## Dependence of the density of TiSiO4 (P2) on share of Ti replaced by Zr

Calculations with PBE+U in VASP are used to find the share of Ti replaced by Zr at which the density of TiSiO4 (P2) is 2.920 g/cm³, within 0.030 g/cm³. The set of settings at which runs are possible is limited to 0, 33.3, 66.7 and 100 %.

The search begins at 66.7 %, where the value is 2.824 g/cm³. As the result is too low and its dependence on the setting is not yet known, a second run follows at 33.3 %, which yields 2.483 g/cm³. The last step was in the wrong direction. A run on the other side, at 100 %, yields 2.918 g/cm³. With this result inside the tolerance, the search ends.